Determination of the biaxial strain in the (010) plane that yields a prescribed volume per atom in InBr (Cmcm)

The aim is a volume per atom of 28.81 Å³ for InBr (Cmcm), with a tolerance of 0.07 Å³. The required biaxial strain in the (010) plane is located by a series of PBEsol calculations in GPAW 26.7.0. The settings considered here are restricted to -4.5, -3, -1.5 and 0 %.

An initial run is made at 0 % and results in 30.00 Å³. It is known that stretching a crystal usually gives it more volume. With the current value too high, the calculation was therefore repeated at -1.5 %, which yielded 29.48 Å³.

A straight line through the last two runs reaches the target at about -3.4 %. The nearest available setting, -3 %, gives 29.02 Å³. The previous step fell short in the right direction. The next run is therefore made at -4.5 %, giving 28.65 Å³. No setting was found that meets the target. The results for -4.5 % and -3 %, which are adjacent, enclose 28.81 Å³, yet both lie outside the tolerance. The nearest value, 28.65 Å³, is obtained with -4.5 %, and a straight line between the two results reaches the target at roughly -3.9 %.